### Finding the biaxial strain in the (0001) plane that gives ZrNCl (R-3m) the wanted density

The task here is to find the biaxial strain in the (0001) plane at which ZrNCl (R-3m) has a density of 4.60 g/cm³, allowing 0.01 g/cm³ either way. The calculations use r2SCAN+D3(BJ) in VASP. The settings at which I am able to carry out runs are -4.5, -3, -1.5 and 0 %.

A run at 0 % comes first, and it yields 4.52 g/cm³. My result is too low at this point. Since stretching a crystal usually lowers its density, the next setting should be -1.5 %. It gives 4.61 g/cm³.

That is close enough to the target of 4.60 g/cm³, and I stop after two runs. If I interpolate between the runs, the value of exactly 4.60 g/cm³ lies at about -1.33 %.